# FeNiPdPt (Pmmm): reaching a target density by varying the strain along [010] under uniaxial stress

This search concerns FeNiPdPt (Pmmm). We want its density to come to 13.24 g/cm³, within 0.01 g/cm³, by choosing the strain along [010] under uniaxial stress. Each setting is calculated with PBEsol in VASP 6.6.1. Settings in between cannot be run. The allowed settings are -1, 0, +1 and +2 %.

The first run is at -1 %. It gives 13.27 g/cm³. Our value is too high. It is known that stretching a crystal usually lowers its density. This points to +1 % as the next setting. With +1 %, the value is 13.21 g/cm³. A linear estimate from the last two runs points to about 0.0 %. We take the nearest setting, 0 %. The result is 13.24 g/cm³. This result matches 13.24 g/cm³ within the tolerance. So the search is complete.